At which shear strain between [1-100] and [11-20] does the mean nearest-neighbour distance of AlCuAg (P3m1) come to 2.603 Å within 0.001 Å? This was determined from a series of PBEsol calculations performed with SIESTA. Runs are available at 0, +2.25, +4.5 and +6.75 % and at no other settings.

A calculation at 0 % gives a value of 2.609 Å.
Since the first run was made at an extreme setting and the value obtained was too high, the remaining settings all lie on one side. Of these, +4.5 % is the next, and it gives 2.595 Å.
From the last two runs, a linear estimate puts the target at approximately +1.9 %. At +2.25 %, the closest available setting, the value is 2.602 Å.
This meets the target within the tolerance, and the search is therefore complete.